We need the pressure that brings the density of In3BrO4 (P4/mmm) to 6.776 g/cm³, within 0.060 g/cm³. Runs are made with PBEsol in VASP 6.6.1. The run grid is fixed at 0, 4, 8 and 16 GPa. Points between these settings cannot be run.

At 0 GPa, the first calculation gives 6.420 g/cm³. The value so far is too low. Since pressure raises the density, the next setting is 4 GPa. It gives 6.793 g/cm³. That meets the target of 6.776 g/cm³ within the tolerance. No further runs are needed.